This study searches for the share of Ru replaced by Cd that brings the lattice parameter c of RuO2 (rutile) to 3.148 Å, to within 0.009 Å, using r2SCAN calculations in the unnamed code. Runs can be performed at 0, 6.25, 12.5 and 25 %, and at no settings in between.

The search begins at 25 %, with a result of 3.164 Å.

The opening run sat at one end of the available settings, and the value it produced was too high. The remaining candidates all lie on one side, so 6.25 % comes next. Its result is 3.112 Å.

The target lies between the results at 6.25 % and 25 %, so the next run is at 12.5 %, between the two. It gives 3.117 Å.

Both neighbouring settings, 12.5 % and 25 %, miss the tolerance, although the target of 3.148 Å lies between their results. The search therefore reports 25 % as the closest, with 3.164 Å. Interpolating linearly between the two results gives an estimate of about 20.7 %.